This section looks for a crystal among 11 crystals with the zinc-blende structure whose lattice parameter a is 6.115 Å, within 0.070 Å. Candidates are calculated one after another with PBE in GPAW. The following table lists the known mean atomic mass of each candidate.

```
candidate  mean atomic mass (u)
CuTe                         96
BP                           21
ZnSe                         72
FeGe                         64
GeSb                         97
SiC                          20
InAs                         95
SnC                          65
HfGe                        126
TlAs                        140
GeC                          42
```

Earlier results for crystals with the zinc-blende structure show that those with a higher mean atomic mass mostly have a larger lattice parameter a. This guides the choice of candidates.

1. The search begins with TlAs, which gives 6.341 Å.
2. With the result too high, HfGe follows, having a lower mean atomic mass of 126 u. It gives 6.112 Å.

Here the search is complete. This is the crystal that matches 6.115 Å.